**Finding the pressure that gives InSb (P4/mmm) a chosen lattice parameter a**

Which pressure gives InSb (P4/mmm) a lattice parameter a of 3.0194 Å? A deviation of up to 0.0010 Å is accepted. The lattice parameter a is calculated with PBEsol in GPAW 26.7.0. Runs are possible only at 0, 0.5, 1 and 1.5 GPa.

The first setting tried is 0 GPa. It yields 3.0476 Å. So far the result is too high. We know that pressure usually shortens the lattice parameters. That points to 1 GPa, which gives 3.0284 Å.

A straight line through the last two runs reaches the target near 1.47 GPa. The nearest available setting is 1.5 GPa, which gives 3.0194 Å. The target is 3.0194 Å, and this result lies within the tolerance. We stop here.